Using PBEsol in Quantum ESPRESSO, we calculate the formation energy of candidates from a set of 11 crystals that contain vanadium, one at a time, until one lies within 0.090 eV/atom of -1.152 eV/atom.

We start from the volume per atom of each candidate, which earlier calculations provide. The table shows the values.

```
candidate  structure  volume per atom (Å³)
VCrN2           Pmm2                 8.056
TiNbV2O8        Immm                10.408
TiTaVC2          R3m                11.337
V2MoS6      P4_2/mnm                17.158
V3Sb7          Im-3m                21.149
V2N            P-31m                10.160
Ti2VW2N5        I4mm                 9.452
V6AlSiC4       P-6m2                10.466
VRh           P4/mmm                13.189
Nb5V2C3N4       Imm2                10.182
TaNbV2O8        C222                11.974
```

We can use a trend from earlier results here. For crystals that contain vanadium, those with a larger volume per atom mostly also have a higher formation energy.

The search begins with VRh. Its formation energy is -0.380 eV/atom.

Since the result is too high, the next candidate should have a smaller volume per atom. We take Ti2VW2N5 (9.452 Å³) and get -1.048 eV/atom.

From a straight line through the last two results, the target should sit at a volume per atom of about 8.870 Å³. VCrN2, with 8.056 Å³, is the nearest remaining candidate and gives -1.095 eV/atom.

Its value is close enough to -1.152 eV/atom, which makes it the crystal we wanted. The search took three runs.